Calculations with PBEsol in SIESTA, done for one candidate at a time, are used to find which of 11 crystals that contain strontium has a volume per atom of 23.9 Å³, within 0.7 Å³.

Below, each candidate appears with its known mean atomic mass.

```
candidate             structure  mean atomic mass (u)
SrBi2O6                   P-31m                    67
SrCaTi2O6                 I-42m                    32
Sr2MnAlO6                P4/mmm                    35
SrCuPbO4                   I4mm                    60
Sr2ScVO6                 P4/mmm                    37
Sr2TaAlTe6                 C2/m                   115
SrHfO3         cubic perovskite                    63
SrSiSb                       R3                    79
Sr2VGaO6                 P4/mmm                    39
Sr4MgCdSi4O14               P-4                    34
Sr2NbBiO6                P4/mmm                    57
```

Guiding the choice is a trend seen in earlier results for crystals that contain strontium: a higher mean atomic mass mostly goes with a larger volume per atom. Starting with SrCaTi2O6, the calculation gives 11.5 Å³. Since the result is too low, the next candidate has a higher mean atomic mass. SrBi2O6, with 67 u, gives 16.3 Å³. With the value below the target, Sr2TaAlTe6 is tried next for its higher mean atomic mass of 115 u. The result is 31.2 Å³. With the value above the target, SrSiSb is tried next for its lower mean atomic mass of 79 u. The result is 29.5 Å³. Search outcome: the results so far and the rule guiding the search indicate that the wanted crystal should have a mean atomic mass between 67 u and 79 u. None of the untried candidates falls in that range. The closest value found was that of SrSiSb, at 29.5 Å³, after four runs.